This record addresses the following question: which of 9 crystals that contain calcium has a density of states near the Fermi level of 0.703 states/eV per atom, within 0.020 states/eV per atom? The density of states near the Fermi level is calculated for one candidate at a time with PBE in Quantum ESPRESSO. The table below lists, for each candidate, the mean nearest-neighbour distance obtained in earlier calculations.

```
candidate	structure	mean nearest-neighbour distance (Å)
BaCaBi2Sb2	Cm	3.2363
CaZrSi2Sb2	Imm2	2.7571
Ca2TiRuO6	I4/m	2.0570
CaGa	Cmcm	2.9376
Ca2NbBiO6	P4/mmm	2.2294
Ca3GeP	Pm-3m	2.9146
KCaNbWO6	F-43m	2.1485
CaPd2As2	I4/mmm	2.6822
Ca3In	Fm-3m	3.4891
```

In earlier results for crystals that contain calcium, the density of states near the Fermi level was mostly higher when the mean nearest-neighbour distance was larger. This tendency is used to select among the candidates.

The first calculation, for BaCaBi2Sb2, yields 0.492 states/eV per atom. This result is too low. A crystal with a larger mean nearest-neighbour distance is therefore next. This is Ca3In, with a mean nearest-neighbour distance of 3.4891 Å. It gives 0.697 states/eV per atom. This crystal is the one that was sought, and the search ends here.